In this section I look for the pressure that brings the band gap of Al4Sb2AsP (Pm) to 0.660 eV, within 0.010 eV, with calculations done in ABINIT at the PBE level. Only the settings 0, 1.5, 3 and 4.5 GPa were available for the runs.

Starting at 0 GPa, the calculation returns 0.726 eV.
Run one used an end setting and came out too high. That leaves settings on one side only. Next is 1.5 GPa, which gives 0.658 eV.
Since this result lies within the tolerance, the search was complete after two runs.
By interpolating between the runs, exactly 0.660 eV would correspond to a setting of about 1.46 GPa.